We look for the biaxial strain in the (100) plane that brings the density of MgZn3O4 (Cm) to 5.06 g/cm³, within 0.01 g/cm³, calculating each setting with PET-OMAD-S in UPET. We can only run the calculations at -4.5, -3, -1.5 and 0 %.

The search opens with a run at 0 %, which gives 4.99 g/cm³.
Because stretching a crystal usually lowers its density and the current value is too low, the next setting to try is -1.5 %. This yields 5.07 g/cm³.
That result is close enough to the target of 5.06 g/cm³, and we stop after two runs.
Interpolation between the runs puts the exact value of 5.06 g/cm³ at roughly -1.31 %.